For HfSeS (C2/m), the pressure is sought at which the volume per atom equals 21.540 Å³ within a tolerance of 0.100 Å³. The calculations use rev-vdW-DF2 in CP2K 2026.2. At settings other than 0, 1.5, 3, 4.5 and 6 GPa, no runs could be done.

At 0 GPa, the first calculation yields 23.803 Å³. It is known that pressure lowers the volume per atom. With the current value too high, the search therefore moves to 3 GPa, where the result is 22.129 Å³. A linear estimate from the last two results places the target near 4.1 GPa. The run is made at 4.5 GPa, the closest available setting, and yields 21.571 Å³. This result is close enough to the target of 21.540 Å³, so the search stops here, after three runs in total.